### Band gap across crystals of space group R3: looking for a match to the target

Which of 9 crystals of space group R3 has a band gap of 0.68 eV, within 0.07 eV? The band gap was calculated with PBE+D3 in VASP 6.6.1, one candidate at a time. Structures were relaxed with PBE first, and the properties were then calculated on those fixed structures with a different method. Below are the candidates with their mean atomic mass, a property known in advance.

```
candidate    mean atomic mass (u)
Ga3InO6                      42.0
ZnCuSn2O6                    46.2
Cd2GeSnO6                    51.2
Al3GaO6                      24.7
Zn2GeSnO6                    41.8
Al3GaIn4O12                  40.1
AlGa3In4O12                  44.4
Mg2GeSnO6                    33.6
AlGaIn2O6                    42.2
```

The choice is guided by earlier results for crystals of space group R3. In these, crystals with a higher mean atomic mass mostly have a smaller band gap.

A first calculation for AlGa3In4O12 yields a band gap of 1.73 eV.

Too high, so we looked for a higher mean atomic mass. The choice is Cd2GeSnO6, whose mean atomic mass is 51.2 u, and the result is 0.66 eV.

The search is finished: this is the crystal that was sought, found after two runs.